### Selecting from crystals of four elements by shear modulus

The question is which of 12 crystals of four elements has a shear modulus of 145.2 GPa. A tolerance of 6.0 GPa is allowed. Each candidate is calculated one at a time with PET-OMAD-S in UPET 0.3.1.

Each candidate's formation energy was calculated before. The values are listed here.

| candidate | structure | formation energy (eV/atom) |
|---|---|---|
| GaIn2Sb2P | I-4m2 | -0.106 |
| TiTa5Si3C3 | Cm | -0.465 |
| Al2GaSbAs2 | I-4m2 | -0.263 |
| Zr3VC2N2 | R3m | -1.274 |
| AlGa3In8P12 | P1 | -0.268 |
| ZrTi2W3N6 | P3m1 | -1.025 |
| HfTi3CN3 | R3m | -1.714 |
| Zr2Ti2CN3 | R3m | -1.687 |
| Y3Sc2InP6 | P3m1 | -1.308 |
| Mg3ZnW4N8 | C2/m | -0.926 |
| Al2BAs2P | Imm2 | -0.212 |
| GaAuSiSe4 | I-4 | -0.353 |

The choice rests on earlier results for crystals of four elements. There, a higher formation energy mostly comes with a lower shear modulus.

First candidate: Al2GaSbAs2, with a shear modulus of 32.3 GPa. This is too low. So a crystal with a lower formation energy comes next. That is Zr3VC2N2, with a formation energy of -1.274 eV/atom. It gives 149.2 GPa. This crystal fits. The search is complete after two runs.